Among 12 crystals of space group R3m that contain carbon, which one has a maximum zone-centre phonon frequency without LO shift of 766.80 cm⁻¹ to within 10.00 cm⁻¹? I find out by calculating candidates one by one with PBE, in GPAW. I list the volume per atom of each candidate as found in earlier calculations.

| candidate | volume per atom (Å³) |
|---|---|
| In2TeC | 25.449 |
| Ga2CS | 16.886 |
| Ge3C | 17.899 |
| NbGaC2 | 13.807 |
| ZrSiC2 | 13.449 |
| TaSiC2 | 12.447 |
| VGaC2 | 12.436 |
| In2CS | 21.448 |
| NbSiC2 | 12.392 |
| MoSiC2 | 11.733 |
| PbCO3 | 13.907 |
| HfSiC2 | 13.377 |

The choice is guided by a trend seen earlier for crystals of space group R3m that contain carbon. Where the volume per atom is larger, the maximum zone-centre phonon frequency without LO shift is mostly lower. A first calculation, for Ga2CS, gives a maximum zone-centre phonon frequency without LO shift of 618.13 cm⁻¹. The result stays under the target, so the next candidate should have a smaller volume per atom. For NbGaC2, with 13.807 Å³, I get 745.06 cm⁻¹. From the last two results, a straight line points to a volume per atom of about 13.280 Å³. I take HfSiC2, whose volume per atom of 13.377 Å³ is the closest remaining, and get 763.94 cm⁻¹. This crystal fits 766.80 cm⁻¹, and it ends the search after three runs.